**Search for a target maximum zone-centre phonon frequency without LO shift among crystals of space group R3m**

I was looking for one among 15 crystals of space group R3m with a maximum zone-centre phonon frequency without LO shift of 331.5 cm⁻¹, to within 20.0 cm⁻¹. Each candidate was calculated in turn in MACE using MACE-MPA-0. The table below gives the known mean atomic mass of each candidate.

| candidate | mean atomic mass (u) |
|---|---|
| Ga2In5As7 | 88 |
| AlGaCO | 31 |
| Mg2Zn3Se4S | 59 |
| Al2In3As3P2 | 69 |
| Al7GaAg4 | 58 |
| CoCu2Ag3Sn2 | 93 |
| Al3In2Sb2As3 | 78 |
| KScPBr | 49 |
| HfVWC2 | 87 |
| GdAgS2 | 82 |
| Y2Ni3SbCl | 73 |
| YVNi2Sn2 | 82 |
| Al3Ga2AsP4 | 42 |
| Al6GaAs6P | 51 |
| YScGa2N4 | 41 |

Among crystals of space group R3m, earlier results showed mean atomic mass and maximum zone-centre phonon frequency without LO shift mostly moving in opposite directions: a higher mean atomic mass usually meant a lower maximum zone-centre phonon frequency without LO shift. This guided the choice.

First I calculated Al2In3As3P2. Its maximum zone-centre phonon frequency without LO shift was 403.9 cm⁻¹. Too high, so I moved to a higher mean atomic mass and tried Al3In2Sb2As3, whose mean atomic mass is 78 u. The result was 334.4 cm⁻¹. With this crystal inside the tolerance, the search was complete after two runs.